Using MACE with MACE-MPA-0, I went through 10 crystals of space group P-4m2 that contain carbon one at a time to find one with a Debye temperature of 553 K, within 10 K. Here is the volume per atom for each candidate, taken from earlier calculations.

| candidate | volume per atom (Å³) |
|---|---|
| SiC3 | 8.150 |
| ZrSnC2 | 16.251 |
| NbSnC2 | 15.624 |
| SiSnC2 | 13.290 |
| VWC2 | 11.758 |
| NbSi3C4 | 11.389 |
| WSiC2 | 11.592 |
| Ge3C | 16.894 |
| NbSiC2 | 12.179 |
| TaSiC2 | 12.109 |

Earlier results for crystals of space group P-4m2 that contain carbon show that those with a larger volume per atom mostly have a lower Debye temperature. That guides which candidate to try.

The first run is for ZrSnC2: 265 K. The result is below the target, so the next candidate should have a smaller volume per atom. SiSnC2 has 13.290 Å³ and comes out at 556 K. So this crystal is the one, and no further candidates need checking.